A worked search: matching a target Debye temperature among crystals with the fluorite structure

Using PET-OMat-S in UPET, we calculate the Debye temperature of one candidate at a time, looking among 14 crystals with the fluorite structure for one that gives 339.0 K within 20.0 K. Before we start, it helps to look at the volume per atom of each candidate, which is known from earlier calculations.

| candidate | volume per atom (Å³) |
|---|---|
| NiCu2 | 13.58 |
| CoCu2 | 13.84 |
| MnAl2 | 17.23 |
| CeO2 | 13.59 |
| CoSi2 | 12.81 |
| PtSn2 | 23.39 |
| CoGe2 | 15.06 |
| ScH2 | 9.11 |
| HfO2 | 10.87 |
| NbH2 | 8.00 |
| LaH2 | 15.05 |
| RuGe2 | 17.48 |
| FeSi2 | 13.13 |
| NiSi2 | 13.34 |

Earlier results tell us something helpful about crystals with the fluorite structure: those with a larger volume per atom mostly have a lower Debye temperature. We let this guide the search.

1. Our first calculation is for CeO2, with a result of 444.4 K.
2. We are above the target, so we go to CoGe2, whose volume per atom of 15.06 Å³ is larger. This gives 330.9 K.

This is within the tolerance of the target, so this crystal is the one we were looking for.